Matching a set minimum direct gap among crystals of space group Cm

Which of 10 crystals of space group Cm has a minimum direct gap of 1.57 eV, within 0.10 eV? The minimum direct gap is calculated with HSE06 in the unnamed code, one candidate at a time. Structures were relaxed beforehand with PBEsol. Already available for all candidates is the mean atomic mass:

\begin{tabular}{lr}
\hline
candidate & mean atomic mass (u) \\
\hline
BaSrTi2O6 & 41.67 \\
Mg5ZnO6 & 23.57 \\
Al2GaInSe6 & 71.23 \\
Al2In4Sb3P3 & 80.95 \\
Al2GaInS6 & 43.09 \\
NaLi2Sc3N3Cl3 & 26.68 \\
ZnCd3HgS5 & 76.35 \\
Al2GaInO6 & 33.45 \\
SiGe & 50.36 \\
AlIn5As2P4 & 72.90 \\
\hline
\end{tabular}

Among crystals of space group Cm, a higher mean atomic mass has mostly gone with a smaller minimum direct gap in earlier results, and the choice follows this.

For Al2GaInS6, the first candidate, the result is 2.15 eV.

Too high, so next is SiGe, with its higher mean atomic mass (50.36 u). It comes out at 1.57 eV.

The match to 1.57 eV identifies this crystal as the one sought. Two runs were made in all.